# Dependence of the lattice parameter b of Si3Ge2Sn3C4 (Cm) on share of Sn replaced by Pb, with a search for a set value

The aim is to find the share of Sn replaced by Pb that brings the lattice parameter b of Si3Ge2Sn3C4 (Cm) to 10.683 Å within 0.020 Å, using PET-OMat-S calculations performed in UPET. The available runs are restricted to the settings 0, 33.3, 66.7 and 100 %.

The search starts at 66.7 %, where the result is 10.412 Å. The value is too low, but one run alone does not indicate the direction of change, so a second run follows at 100 %, giving 10.333 Å. Since the last step increased the distance to the target, the setting is changed to 33.3 %, on the opposite side. The result is 10.573 Å. A linear estimate from the last two runs places the target near 3 %. The closest setting available, 0 %, yields 10.684 Å. The value is within the tolerance of the target, so the search stops here, after four runs in total.